Target density of states near the Fermi level among crystals that contain tantalum

A crystal with a density of states near the Fermi level of 0.548 states/eV per atom, within 0.020 states/eV per atom, is sought among 14 crystals that contain tantalum. One candidate at a time is calculated with PBEsol in VASP 6.6.1.

The volume per atom of each candidate is known from earlier calculations. The values are listed below.

```
candidate,structure,volume per atom (Å³)
Ta4MoC5,C2/m,10.83
TaGe2Sb,R3m,20.17
TaNbN,P4/nmm,12.85
Ti2TaN3,Immm,9.74
TaW6,C2/m,15.95
SrCaHfTaO6,I-4,12.84
TaNbN,P31m,13.15
TaW2CN2,Amm2,10.38
Ta2Co3IrRu2,C2/m,13.18
Ti2TaNi2Si3,Pm,13.72
TaW2Si3,Cm,14.68
TiTaSn2O6,Fm-3m,12.51
Ta2Ga3,P4/m,15.86
HfTaNiSi2,I-4m2,15.47
```

For crystals that contain tantalum, earlier results link the volume per atom to the density of states near the Fermi level. Those with a larger volume per atom mostly have a higher density of states near the Fermi level. The search makes use of this trend.

Starting with TaW6, the result is 0.379 states/eV per atom.

The result is below the target. A larger volume per atom is chosen next: TaGe2Sb, with 20.17 Å³, which gives 0.545 states/eV per atom.

This value is within the tolerance. The search ends with this crystal, after two runs.